The task is to find the biaxial strain in the (001) plane at which the strain normal to the plane of Ga4SbAsP2 (Cm) reaches -0.9 %, to within 0.2 %. Calculations with PBEsol in VASP 6.6.1 are used to answer it. Calculations can only be run at the following settings: -2.4, -1.2, +1.2 and +2.4 %.

We began at +2.4 %, which gives -1.7 %.

With the current result too low, the search moves to +1.2 %, because a crystal that is stretched in a plane usually gets thinner across it. The new value is -0.9 %.

The result is within tolerance of the target of -0.9 %, and the search closes here.